This search goes through 11 crystals of space group Pm-3m that contain carbon looking for a Debye temperature of 372 K within 10 K. The Debye temperature of each candidate comes from a separate r2SCAN calculation in VASP. Each candidate's mean nearest-neighbour distance is known from previous calculations and is listed below.

```
candidate	mean nearest-neighbour distance (Å)
Sc3AlC	2.44
Ti4C3N	2.15
Nb4CN3	2.21
Sc3SnC	2.45
Y3TlC	2.66
Zr3VC4	2.30
TaMo3C4	2.19
Sc3TlC	2.46
Ti3AlC	2.26
Sc3InC	2.46
Hf4C3N	2.30
```

In earlier results for crystals of space group Pm-3m that contain carbon, the Debye temperature was mostly lower where the mean nearest-neighbour distance was larger. We use that to pick the next candidate.

1. Our first calculation is for Hf4C3N, with a result of 572 K.
2. Too high, so we pick a candidate with a larger mean nearest-neighbour distance. Sc3TlC has 2.46 Å and gives 466 K.
3. Drawing a straight line through the two latest results, we expect the target near a mean nearest-neighbour distance of 2.60 Å. The closest remaining candidate is Y3TlC (2.66 Å), which gives 368 K.

This is the crystal we were looking for, and the search ends here.